The task is to identify, from 11 crystals of three elements, a crystal whose minimum direct gap equals 1.474 eV within 0.070 eV. I proceed candidate by candidate, calculating the minimum direct gap with TASK in GPAW. The atomic positions and cell shapes are those obtained by an earlier relaxation with r2SCAN+rVV10.

To guide the search, I use the mean atomic mass, which is known for all candidates and given below.

```json
[
  {"candidate": "NiPSe3", "structure": "R-3", "mean atomic mass (u)": 65.3},
  {"candidate": "W4Te7Se", "structure": "Pm", "mean atomic mass (u)": 142.3},
  {"candidate": "W3Te5S", "structure": "Cm", "mean atomic mass (u)": 135.7},
  {"candidate": "Sn2TeSe", "structure": "Pmn2_1", "mean atomic mass (u)": 111.0},
  {"candidate": "B3PN2", "structure": "R32", "mean atomic mass (u)": 15.2},
  {"candidate": "W3Te5Se", "structure": "Cm", "mean atomic mass (u)": 140.9},
  {"candidate": "W3Te5O", "structure": "Cm", "mean atomic mass (u)": 133.9},
  {"candidate": "CdSnO2", "structure": "P4mm", "mean atomic mass (u)": 65.8},
  {"candidate": "B3AsN2", "structure": "R32", "mean atomic mass (u)": 22.6},
  {"candidate": "Ge5Sn3Se8", "structure": "P1", "mean atomic mass (u)": 84.4},
  {"candidate": "SnPbBr4", "structure": "P4/nmm", "mean atomic mass (u)": 107.6}
]
```

Among crystals of three elements, a higher mean atomic mass has mostly gone together with a smaller minimum direct gap in earlier results, and I let this guide my choice.

The search starts with B3AsN2. Its minimum direct gap is 2.382 eV. Too high. The next choice is therefore Ge5Sn3Se8, with a higher mean atomic mass of 84.4 u. Its result is 1.516 eV. With this, I have found the crystal sought. The search took two runs.